## Target mean nearest-neighbour distance of NbSi2 (P6_222): search over biaxial strain in the (10-10) plane

The biaxial strain in the (10-10) plane at which the mean nearest-neighbour distance of NbSi2 (P6_222) comes to 2.62 Å, within 0.01 Å, is sought. Calculations were performed with PET-OMat-S in UPET 0.3.1. No settings other than -1.5, 0, +1.5 and +3 % were considered in the calculations.

At 0 %, the first run yields 2.59 Å. The next run used +1.5 %, which gave 2.62 Å. This setting was chosen on the side indicated by physics, since stretching a crystal usually moves its atoms apart and the preceding value was too low. This value lies within the tolerance, so the search was concluded after two runs.